Finding the biaxial strain in the (0001) plane that gives Al2SbAs (P3m1) the wanted mean nearest-neighbour distance

At what biaxial strain in the (0001) plane does the mean nearest-neighbour distance of Al2SbAs (P3m1) come to 2.517 Å, within 0.001 Å? This is settled by calculations with UPET 0.3.1 using PET-OMat-S. In practice this question can only be addressed at -3, -2, -1 and 0 %, since these are the only settings at which runs are possible.

A calculation at 0 % provides the starting value of 2.545 Å. The result so far was too high, and since stretching a crystal usually moves its atoms apart, the next run used -2 %, which gave 2.526 Å. Drawing a straight line through the last two points suggests roughly -2.9 %, so the run is made at the nearest setting, -3 %, which yields 2.517 Å. This lies within the tolerance, and the search ended there.

Each of the calculations discussed above is listed in the table that follows, in the order in which it was run.

<table>
<tr><th>strain (%)</th><th>mean nearest-neighbour distance (Å)</th></tr>
<tr><td>0</td><td>2.545</td></tr>
<tr><td>-2</td><td>2.526</td></tr>
<tr><td>-3</td><td>2.517</td></tr>
</table>